We look for a minimum direct gap of 0.367 eV, within 0.070 eV, among 8 crystals of space group R3m that contain sulfur. Each candidate gets its own PBE+D3(BJ) calculation in CP2K 2026.2. These calculations start from structures already relaxed with PBE. Already known for all candidates is the mean atomic mass, listed here:

| candidate | mean atomic mass (u) |
|---|---|
| ZnS | 49 |
| Zn5Te2Se2S | 77 |
| LiAlS2 | 25 |
| ZnHgS2 | 83 |
| Cu3TeS3Cl | 56 |
| MgZn4S5 | 45 |
| Cd4SeS3 | 78 |
| Ga2CS | 46 |

Earlier results for crystals of space group R3m that contain sulfur show that a higher mean atomic mass mostly goes with a smaller minimum direct gap. This guides the choice among these candidates. The search begins with Ga2CS. The result is 0.967 eV. Since the result is too high, the next choice is Zn5Te2Se2S, with a higher mean atomic mass of 77 u. The calculation gives 0.355 eV. Its result meets the target of 0.367 eV. This crystal is the answer.